# Adjusting pressure to reach a set minimum direct gap for CsInO2 (P6_3/mmc)

Calculations with HSE06@PBE in GPAW 26.7.0 are used to find the pressure at which the minimum direct gap of CsInO2 (P6_3/mmc) equals 3.81 eV to within 0.03 eV. Prior to these calculations, all structures had been relaxed with PBEsol. Calculations are restricted to the settings 0, 4, 8 and 16 GPa.

The first run, at 0 GPa, gives 3.60 eV.

Setting 4 GPa was chosen next. The first run, at the end of the available range, had given a value below the target, which leaves only settings on one side. The run with 4 GPa gives 3.81 eV.

This is within tolerance of the target, and the search ends.